Determination of the pressure at which Zr4WSi5 (R-3m) attains a specified mean nearest-neighbour distance

The pressure at which the mean nearest-neighbour distance of Zr4WSi5 (R-3m) reaches 2.5821 Å, within 0.0020 Å, is sought. It is determined by calculations with PBEsol in the unnamed plane-wave code. Calculations are available only at the settings 0, 2, 4 and 6 GPa.

The search is begun at 0 GPa, where 2.6174 Å is found. A value that is too high has been obtained up to this point. Given that pressure usually brings the atoms closer together, the next run is made at 2 GPa. The result is 2.6049 Å. A straight line through the last two runs reaches the target at about 5.6 GPa. The nearest available setting, 6 GPa, gives 2.5817 Å. With this result inside the tolerance, the search is complete after three runs.